We vary the pressure for ScB2 (P6/mmm). The goal is a maximum zone-centre phonon frequency without LO shift of 877.4 cm⁻¹, within 5.0 cm⁻¹. The calculations use PET-OMAD-S in UPET. Settings in between cannot be run. The allowed settings are 0, 5, 10, 15 and 20 GPa.

A first run at 0 GPa gives 767.4 cm⁻¹. The first run sits at one end of the available settings. Its value is too low. Settings on one side remain to be tried. Next comes 10 GPa, with a result of 824.3 cm⁻¹. A straight line through the last two runs reaches the target at about 19.3 GPa. The nearest available setting is 20 GPa. It gives 876.2 cm⁻¹. The result agrees with 877.4 cm⁻¹ within the tolerance. The search ends after three runs.